The aim was to find the biaxial strain in the (001) plane at which Pd4Se (P-42_1c) has a strain normal to the plane of 0.765 %, to within 0.100 %, using PBEsol calculations in GPAW. The available runs are restricted to -1, -0.5, +0.5 and +1 %, and intermediate settings were not computed.

We started at +0.5 %, which gives −0.707 %. The value so far is too low, and since a crystal that is stretched in a plane usually gets thinner across it, the next run moved to −0.5 %, which gave 0.750 %. The result falls within the tolerance, so no further runs are needed. In total the search took two runs.